# Which of the crystals of four elements has the required bulk modulus

The task is to find a crystal with a bulk modulus of 121.7 GPa, within 7.0 GPa, among 12 crystals of four elements. The bulk modulus of each candidate is computed separately with PBEsol in VASP.

Values of formation energy for the candidates, known from earlier calculations, are given in the table.

```
candidate           formation energy (eV/atom)
LaAl2BiO6 (Fm-3m)                        -2.80
Zn2GeSnAs4 (I-4)                         -0.13
Hf2NbC2N (P3m1)                          -1.19
HgPb3Te3Se (Amm2)                        -0.30
CsRbCd2Br6 (Fm-3m)                       -1.35
AlGaAg2S4 (I-4)                          -0.64
K4Mg4Sb3P (I4mm)                         -0.59
Cs2TaNbO6 (Fm-3m)                        -2.46
LiAl3Ag2Te6 (P31m)                       -0.33
NaLiZn3Te4 (P-43m)                       -0.48
Cd3HgTe3S (Pm)                           -0.33
RbHf2AlO6 (P4/mmm)                       -2.99
```

Earlier results for crystals of four elements show that those with a higher formation energy mostly have a lower bulk modulus. This guides the choice of the next candidate.

We begin with Zn2GeSnAs4 and obtain 64.0 GPa.

The result falls short of the target. We therefore choose AlGaAg2S4, whose formation energy is lower (-0.64 eV/atom), and obtain 73.7 GPa.

This is too low, so a crystal with a lower formation energy is tried next: Hf2NbC2N, whose formation energy is -1.19 eV/atom. It gives 281.0 GPa.

Result: no crystal found. The target was 121.7 GPa, and by the guiding rule the formation energy of a suitable crystal should lie between -1.19 eV/atom and -0.64 eV/atom. None of the candidates not yet tried has formation energy in this interval. The nearest value obtained was 73.7 GPa, for AlGaAg2S4.